I want to know at what pressure the change in volume per atom of TiNbPb2O6 (P4/mmm) comes to -10.0 %, within 0.3 %, and I determine this from SevenNet-0 calculations run in SevenNet 0.13.0. My runs are limited to 5, 10, 15 and 20 GPa.

At 10 GPa the result is -5.4 %. The value is above the target. With only one point I cannot tell which way to move, so I ran a second calculation at 15 GPa, which gives -7.7 %. A straight line through the last two runs reaches the target at about 20.0 GPa. The nearest available setting is 20 GPa, which gives -9.8 %. That meets the target within tolerance. I ended the search after three runs.